The task: among 9 films that contain magnesium, find one with a surface energy of 2.3 J/m², within 0.1 J/m². Each candidate is calculated in turn with MACE-MPA-0 in MACE. Below is the mean nearest-neighbour distance of each candidate, taken from earlier calculations.

| candidate | crystal structure | film | mean nearest-neighbour distance (Å) |
|---|---|---|---|
| LaCeMg2(110) | Heusler | 5.4 Å | 3.2010 |
| Mg2ZnO3(10-10) | P-3m1 | 7.8 Å | 1.9837 |
| MgZnCdTe3(11-20) | P3m1 | 4.5 Å | 2.6881 |
| SrMgO2(001) | Pnma | 11.4 Å | 2.1029 |
| MgS(10-10) | wurtzite | 13.9 Å | 2.4177 |
| Mg3Br4F2(100) | I4/mmm | 7.8 Å | 2.2692 |
| MgAlAu2(10-10) | P6_3/mmc | 3.8 Å | 2.6944 |
| MgCdO2(10-10) | R-3m | 4.5 Å | 2.0347 |
| Mg3ZnO4(010) | C2/m | 4.5 Å | 2.0557 |

Earlier results for films that contain magnesium show a trend. Those with a larger mean nearest-neighbour distance mostly have a lower surface energy. This guides the choice. First up: SrMgO2(001), with a surface energy of 1.1 J/m². Too low. We move to a smaller mean nearest-neighbour distance and pick MgCdO2(10-10) (2.0347 Å). The result is 1.3 J/m². Below target, so the search turns to a smaller mean nearest-neighbour distance. Mg2ZnO3(10-10) has 1.9837 Å and gives 2.3 J/m². The result matches 2.3 J/m² within the tolerance. The search among the crystals stops here.